I looked for the biaxial strain in the (001) plane that brings the minimum direct gap of BaSnO3 (cubic perovskite) to 3.414 eV, within 0.030 eV, using HSE06@PBE in GPAW and trying one setting after another. The geometries come from an earlier relaxation with PBEsol, not from these calculations. The settings open to us are -3, -2, -1 and 0 %, and no other values can be run.

I started at 0 % and got 3.040 eV. Since the starting run sat at the extreme end of the range and its result was already too low, the search could only move the other way. I tried -1 % next and got 3.226 eV. Drawing a straight line through the last two results puts the target at roughly -2.0 %. The closest setting I could use was -2 %, and there the result was 3.415 eV. Since this lies within the tolerance, the search was complete after three runs.